## Worked solution: a target band gap among crystals of space group Cm that contain oxygen

Problem: which of 9 crystals of space group Cm that contain oxygen has a band gap of 1.044 eV, within 0.050 eV? I calculate the band gap with PBEsol+D3(BJ) in GPAW 26.7.0, one candidate at a time. All structures were first relaxed with PBE, and I used them as they were.

Known in advance is the mean atomic mass of each candidate, as follows.

```
candidate     mean atomic mass (u)
Zn3CdO4                         47
Mg3Zn2CdO6                      34
Zn2Ga3InO8                      42
Mg2SiGeO6                       25
Zn2AlGa2InO8                    39
Mg2SiSnO6                       29
Zn2Al3InO8                      32
AlGa3O6                         33
Zn2Al2GaInO8                    36
```

In earlier results for crystals of space group Cm that contain oxygen, the band gap is mostly smaller when the mean atomic mass is higher. This tells me which candidate to try. The first candidate is Zn2AlGa2InO8. Its band gap is 1.389 eV. The value is too high, so the next candidate is Zn2Ga3InO8, with a higher mean atomic mass of 42 u. It yields 1.020 eV. That matches the target of 1.044 eV within the tolerance, so I stop here.